The task is to tune the pressure for Mg3CdO4 (Pm-3m) until its static permittivity is 16.72, give or take 0.10. Each run is a PBEsol calculation in VASP. The available settings are 0, 1.5, 3, 4.5 and 6 GPa. No other values can be run.

Starting at 6 GPa gives 15.53. As the first run was made at an end of the range and fell short, there is just one direction left to explore. Trying 4.5 GPa gives 16.11. Draw a straight line through the last two points. It hits the target near 2.9 GPa. The next run is at 3 GPa and gives 16.77. This is within the tolerance. The search ends after three runs.